The task is to pick out, from 11 crystals of space group R32, a crystal whose band gap is 1.1 eV within 0.2 eV. Candidates are run one after another with LAK in VASP.

Mean nearest-neighbour distance for each candidate, from earlier calculations:

| candidate | mean nearest-neighbour distance (Å) |
|---|---|
| SrSc2TiO6 | 1.9856 |
| SrTiBi2O6 | 2.0774 |
| VMo2N3 | 2.1452 |
| VW2N3 | 2.1493 |
| Ta3CN2 | 2.2556 |
| SrTiGa2O6 | 1.9455 |
| BaZrAl2O6 | 2.0087 |
| Mg5Au | 3.0207 |
| LaScAl2O6 | 1.9750 |
| LuYAl2O6 | 1.9621 |
| TaV2N3 | 2.1227 |

Past results for crystals of space group R32: where the mean nearest-neighbour distance is larger, the band gap is mostly smaller. Choosing candidates on that basis.

1. Began with Mg5Au and got 0.0 eV.
2. That is below the target. Moved to a smaller mean nearest-neighbour distance with Ta3CN2, at 2.2556 Å. Result: 0.0 eV.
3. Going to a smaller mean nearest-neighbour distance because the value is too low: SrTiBi2O6, mean nearest-neighbour distance 2.0774 Å, result 1.0 eV.

This is the crystal sought (target 1.1 eV). Search stopped after three runs.